**Locating a target ionisation energy among films that contain cadmium**

Calculations with PBEsol in VASP 6.6.1 are made for one candidate at a time, to find which of 12 films that contain cadmium has an ionisation energy of 4.837 eV within 0.040 eV. Values of the band gap, obtained in earlier calculations, are given for each candidate in the following table.

| candidate | crystal structure | film | band gap (eV) |
|---|---|---|---|
| Cd2HgF6(100) | Immm | 3.8 Å | 2.452 |
| ZnCdSeS(010) | Pmc2_1 | 7.0 Å | 1.758 |
| Zn2CdO3(110) | I4/mmm | 9.0 Å | 0.277 |
| Al2CdSnSb4(010) | Cm | 4.5 Å | 0.910 |
| CdPbTeSe(11-20) | P3m1 | 4.6 Å | 1.930 |
| CdHgS2(11-20) | P3m1 | 8.3 Å | 1.360 |
| CdSnTe2(11-20) | R-3m | 4.4 Å | 0.780 |
| CdCu2SnO4(010) | C2/m | 6.5 Å | 0.161 |
| ZnCd3HgTe5(010) | Cm | 4.5 Å | 1.850 |
| CsCdBr3(10-10) | P6_3/mmc | 13.2 Å | 3.015 |
| CdSnP2(11-20) | R3m | 4.2 Å | 1.312 |
| Cd3HgTe4(010) | Cm | 6.9 Å | 1.605 |

It is known from earlier results for films that contain cadmium that the ionisation energy is mostly higher when the band gap is larger. The search is directed accordingly.

The first candidate is Cd2HgF6(100), for which an ionisation energy of 7.805 eV is obtained. Since the target has been exceeded, CdCu2SnO4(010) is chosen for its smaller band gap of 0.161 eV, and it gives 4.839 eV. This crystal is therefore the one sought, and the search is ended.